Picking a crystal from crystals with the cubic perovskite structure to match a set bulk modulus

The task is to pick from 12 crystals with the cubic perovskite structure one whose bulk modulus is 207.2 GPa, to within 7.0 GPa. I run PBE calculations in VASP for one candidate after another.

I start from the formation energies found in earlier calculations, listed here for each candidate.

```
candidate  formation energy (eV/atom)
LaTlO3                          -1.54
ScAlO3                          -2.86
TlHgCl3                         -0.73
KCdCl3                          -1.43
TiInO3                          -2.07
CsCuCl3                         -1.11
CsTlF3                          -2.19
CsSrI3                          -1.76
CsHgF3                          -1.99
TaZnO3                          -1.92
SiPbO3                          -1.77
TaHgO3                          -1.84
```

I choose using a trend from earlier results for crystals with the cubic perovskite structure: where the formation energy is higher, the bulk modulus is mostly lower. I start with LaTlO3, whose bulk modulus comes out as 125.5 GPa. Too low. I move to a lower formation energy and choose TiInO3 (-2.07 eV/atom), which gives 172.6 GPa. Since that falls short, I pick CsTlF3, with the lower formation energy of -2.19 eV/atom. Its result is 41.7 GPa. With CsTlF3 I went further from the target, contrary to the rule of thumb. The formation energy alone does not decide the matter, and I go on. Since that falls short, I pick ScAlO3, with the lower formation energy of -2.86 eV/atom. Its result is 202.8 GPa. That matches the target of 207.2 GPa within the tolerance, so I stop here.